Search over biaxial strain in the (0001) plane for a target maximum zone-centre phonon frequency without LO shift of MoTe2 (P6_3/mmc)

Calculations with LDA, performed in CP2K, were used to establish at which biaxial strain in the (0001) plane the maximum zone-centre phonon frequency without LO shift of MoTe2 (P6_3/mmc) came to 281.5 cm⁻¹ within a tolerance of 0.6 cm⁻¹. Runs were possible only at the following settings: 0, +1.5, +3 and +4.5 %.

The search began at 0 %, where the result was 292.5 cm⁻¹. Because the opening run sat at an extreme of the range and its result exceeded the target, the search continued from the one side left open. Setting +3 % was tried next and yielded 285.9 cm⁻¹. The last two results, joined by a straight line, pointed to roughly +5.0 %. Since +4.5 % was the nearest available setting, the run was made there, giving 281.5 cm⁻¹. The value was within the tolerance, so the search concluded after three runs.